We look for the pressure that brings the maximum zone-centre phonon frequency without LO shift of SiGeSn2 (R3m) to 359 cm⁻¹, to within 1 cm⁻¹, with PET-OMAD-S calculations run in UPET 0.3.1. You can run the calculation at 0, 0.5, 1 and 1.5 GPa, but at no other setting.

We start at 0 GPa and obtain 354 cm⁻¹.

With the starting setting at one end of the range giving too low a value, all remaining candidates lie on one side. Running 1 GPa gives 362 cm⁻¹.

A straight line through the last two results points to roughly 0.62 GPa. We take 0.5 GPa, the nearest setting available, and get 358 cm⁻¹.

The result is close enough to 359 cm⁻¹, and the search ends here.